## Target substitution energy among tin-doped crystals

This search looked among 13 tin-doped crystals for one with a substitution energy of 4.778 eV, within 0.200 eV, calculating one candidate after another with PBEsol in VASP.

Earlier calculations had already given the change in volume per atom of every candidate. These values are listed below.

| candidate | crystal structure | defect | change in volume (%) |
|---|---|---|---|
| Al4As3P | Amm2 | Sn-doped, cell of 32 atoms | 1.691 |
| Nb3In | Pm-3n | Sn-doped, cell of 32 atoms | 0.005 |
| B6AsP2N3 | Cm | Sn-doped, cell of 24 atoms | 4.225 |
| GaBAs2 | R3m | Sn-doped, cell of 28 atoms | 2.017 |
| Sc3Al2N5 | R-3m | Sn-doped, cell of 40 atoms | 1.795 |
| GaAlN2 | Pmn2_1 | Sn-doped, cell of 32 atoms | 2.882 |
| TaAl5CuMo | P4/mmm | Sn-doped, cell of 32 atoms | 1.166 |
| AlNi | CsCl type | Sn-doped, cell of 32 atoms | 1.909 |
| InBP2 | R3m | Sn-doped, cell of 28 atoms | −0.253 |
| RuO2 | P4_2/mnm | Sn-doped, cell of 24 atoms | 2.518 |
| HfTi2N3 | P-3m1 | Sn-doped, cell of 24 atoms | 2.955 |
| AlMoB | Cmcm | Sn-doped, cell of 30 atoms | 1.753 |
| SrTiO3 | I4/mcm | Sn-doped, cell of 40 atoms | 1.522 |

For tin-doped crystals, a larger change in volume per atom had mostly gone with a higher substitution energy in earlier results, and this was used to decide which candidate to try.

1. The first candidate was Sn-doped Al4As3P, with a substitution energy of 2.402 eV.
2. Since the value fell short of the target, Sn-doped GaAlN2, with its larger change in volume per atom of 2.882 %, was taken next, giving 3.273 eV.
3. This was too low, so a crystal with a larger change in volume per atom came next: Sn-doped B6AsP2N3, whose change in volume per atom was 4.225 %. It gave 4.908 eV.

Sn-doped B6AsP2N3 met the target of 4.778 eV with 4.908 eV, after three runs.